The question here is which of 15 films with (110) faces has an ionisation energy of 5.401 eV, within 0.100 eV, with the ionisation energy calculated for one candidate at a time at the PBE0@PBE level in GPAW 26.7.0. The geometries entering these calculations stem from an earlier relaxation with PBE.

Previous calculations have established the band gap for each candidate, and the table that follows gathers these results.

```
candidate      crystal structure                     film  band gap (eV)
MgO(110)               rock salt                   15.0 Å          4.396
SiO2(110)                  I-42d                   10.7 Å          6.316
HfGeTe4(110)              Cmc2_1                    7.7 Å          1.627
Y2Si2O7(110)                C2/m                    5.4 Å          6.126
AlB2P3(110)               Cmc2_1                   10.3 Å          2.393
BP(110)                        –   11 Å, P at the surface          1.681
AlAs(110)            zinc blende                   12.2 Å          2.307
SrCO3(110)                  Pnma                    8.4 Å          5.580
K3Ag2Cl5(110)                  –  11 Å, Ag at the surface          4.463
Mg2SO(110)                P4/mmm                    4.9 Å          5.171
LaNO4(110)              I4_1/amd                   10.0 Å          6.063
Zn3SO2(110)               Cmc2_1                   15.5 Å          3.667
AlN(110)               rock salt                   12.9 Å          3.053
SiGe(110)            zinc blende          7.9 Å, H-capped          2.609
Rb2BrCl(110)              P4/mmm                   11.6 Å          5.771
```

The choice of candidates was guided by earlier results for films with (110) faces, in which a larger band gap is mostly accompanied by a higher ionisation energy.

1. The first candidate is AlN(110), whose ionisation energy comes out as 5.888 eV.
2. The value lies above the target, which points to a candidate whose band gap is smaller. For AlB2P3(110), with 2.393 eV, the result is 5.904 eV.
3. Contrary to the guiding rule, the result for AlB2P3(110) lies further from the target, so factors other than the band gap also play a part. As the result exceeds the target, the search turns to a crystal with a smaller band gap, namely BP(110) (1.681 eV), and obtains 6.325 eV.
4. The result for BP(110) has moved away from the target, contrary to the rule of thumb, so the band gap is evidently not all that matters. Because the last value is too high, HfGeTe4(110) is chosen next for its smaller band gap of 1.627 eV, yielding 5.460 eV.

This crystal is therefore the one that was sought, and the search ended there.